Share of As replaced by P as a control on the Debye temperature of InAs (zinc blende)

We sought the share of As replaced by P at which the Debye temperature of InAs (zinc blende) reached 257.1 K to within 3.0 K, using PBEsol calculations in VASP 6.6.1. The search was limited to the settings for which runs were possible, namely 0, 25, 50, 75 and 100 %.

The first run, at 100 %, gave 292.8 K. With the first run at one end of the range and its value too high, the remaining settings all lay on one side. We ran 75 % next and obtained 278.2 K. A linear estimate from the last two runs put the target near 39 %, so we ran at 50 %, the closest setting available. It gave 259.0 K. This met the target: at 50 %, the result was 259.0 K, reached in three runs.